Search over strain along [010] under uniaxial stress for a target effective hole mass of LaHfNO2 (I2_12_12_1)

Calculations with r2SCAN in VASP are used to find the strain along [010] under uniaxial stress at which the effective hole mass of LaHfNO2 (I2_12_12_1) comes to 1.398 mₑ, within 0.020 mₑ. The runs are limited to -2, -1, 0, +1 and +2 %, and no other settings can be calculated.

A first run was made at 0 %, giving 1.205 mₑ. As the value is too low and the direction could not yet be judged, a second run was carried out at +2 %. A value of 1.405 mₑ was obtained. The value is accepted, since it falls within the tolerance of the target. The search ends after two runs.